Which biaxial strain in the (001) plane gives WSnO5 (Pm) an in-plane stress of 1.617 GPa, to a tolerance of 0.500 GPa? Runs with SevenNet-0 in SevenNet 0.13.0 settle the question. The available runs are limited to the settings -1.5, -0.75, +0.75 and +1.5 %.

The search begins at -0.75 %, which gives -2.345 GPa. The search has so far produced a value that is too low. Because more stretching needs more tensile stress, it proceeds to +1.5 %, where the result is 4.014 GPa.

From the last two runs, a linear estimate puts the target at about +0.65 %. At +0.75 %, the nearest setting to this, the result is 1.597 GPa. The result meets the target within the tolerance, and the search stops here, after three runs.